### A target density among crystals that contain phosphorus

Among 10 crystals that contain phosphorus, we look for one with a density of 4.545 g/cm³ within 0.060 g/cm³. GFN1-xTB calculations in tblite 0.8.0 handle one candidate after the other.

The table below lists the mean atomic mass of each candidate, which is already known.

```
candidate         mean atomic mass (u)
B6As2PN3 (Cm)                       24
Al2GaIn2P5 (Pm)                     51
Al2Ga2BP5 (R3m)                     36
Ga3As2P (I-4m2)                     65
GaIn2As2P5 (R3m)                    60
AlGaAsP (Pm)                        51
AlGaAsP (C2)                        51
GaB5PN5 (Amm2)                      19
Al4SbP3 (Cm)                        40
AlGa4As4P (Cm)                      64
```

Among crystals that contain phosphorus, a higher mean atomic mass mostly goes with a higher density, according to earlier results. The search uses this to pick candidates.

First, we calculate B6As2PN3 and obtain 4.298 g/cm³. The result falls short of the target. We pick Al2Ga2BP5, with a higher mean atomic mass of 36 u, and obtain 2.983 g/cm³. The rule of thumb fails for Al2Ga2BP5, whose result moves away from the target. Other factors besides the mean atomic mass matter. To raise the value, the next candidate is Ga3As2P, with a higher mean atomic mass of 65 u. It gives 4.598 g/cm³. With this result inside the tolerance, the search is complete.